This part of the data set asks at which pressure the volume per atom of BaNbAl2O6 (I-42m) reaches 10.44 Å³, within 0.02 Å³. The answer comes from calculations with PBEsol in CP2K 2026.2. Calculations exist at 0, 2, 4 and 6 GPa. Settings in between were not run.

A first run is made at 2 GPa. It gives 10.67 Å³.

At this point the value is too high. The search continues on the side given by the fact that pressure lowers the volume per atom, which leads to 6 GPa and a result of 10.45 Å³.

The result is within the tolerance, so the search stops here.